# Picking a crystal by its minimum optical phonon frequency from crystals of space group P2_1

Among 11 crystals of space group P2_1, which one has a minimum optical phonon frequency of 22 cm⁻¹, within 3 cm⁻¹? I find out with PET-OMat-S calculations in UPET 0.3.1, one crystal at a time.

Below is the mean atomic mass of all candidates, known before the search.

```
candidate  mean atomic mass (u)
TiMnSi2                   39.74
AlGaInN3                  42.26
Pt4Si3Ge                 117.15
Pd2Sb2PCl                 87.13
MnPtSiGe                  87.68
FeWSn2                   119.28
CrWO6                     41.48
Al2CoRu                   53.49
CoPtSi2                   77.55
HfMoO4                    56.41
MgAlPt2                  110.36
```

I choose the candidates using a trend from earlier results: among crystals of space group P2_1, the minimum optical phonon frequency is mostly lower where the mean atomic mass is higher.

I start with HfMoO4. The calculation gives 101 cm⁻¹.

Too high. The next candidate should have a higher mean atomic mass, so I pick FeWSn2 (119.28 u), which gives 21 cm⁻¹.

This is the crystal I was looking for, so the search ends after two runs.